## Strain along [010] under uniaxial stress required for a given band gap in Si2CN4 (P2_1/m)

For Si2CN4 (P2_1/m), the strain along [010] under uniaxial stress is varied until the band gap comes to 1.752 eV within 0.030 eV. Method: PBEsol, program: the unnamed code. Only the settings -1, 0, +1 and +2 % are available for calculation.

Starting at 0 %, a value of 2.006 eV is found. The value is above the target. A second run at +2 % is made to find the direction and gives 1.657 eV. A straight line through the last two runs reaches the target at about +1.5 %. The nearest available setting, +1 %, gives 1.828 eV. The search ends without a match. +1 % and +2 % are adjacent settings whose results bracket the target of 1.752 eV, yet both fall outside the tolerance. +1 % comes closest, at 1.828 eV. Linear interpolation between them gives about +1.4 % for the target.

The table below lists each run described above, in the sequence in which it was made.

| strain (%) | band gap (eV) |
|---|---|
| 0 | 2.006 |
| 2 | 1.657 |
| 1 | 1.828 |